The question was at which pressure the lattice parameter b of NiCu2Pt (C2/m) would be 2.6597 Å, with a tolerance of 0.0010 Å. It was answered by runs with PBE in VASP 6.6.1. Only the settings 0, 1.5, 3 and 4.5 GPa were open to calculation.

The search began at 0 GPa, where the calculation gave 2.6745 Å. It was known that pressure usually shortens the lattice parameters. As the value was too high, 3 GPa was chosen next, and it gave 2.6622 Å. Since the previous step had not gone far enough, the next run went on to 4.5 GPa. It gave 2.6564 Å. 3 GPa and 4.5 GPa were neighbouring settings, and the target of 2.6597 Å lay between their results, but neither result was within the tolerance. The closer one came from 3 GPa, with 2.6622 Å. A straight line between the two results reached 2.6597 Å at about 3.6 GPa.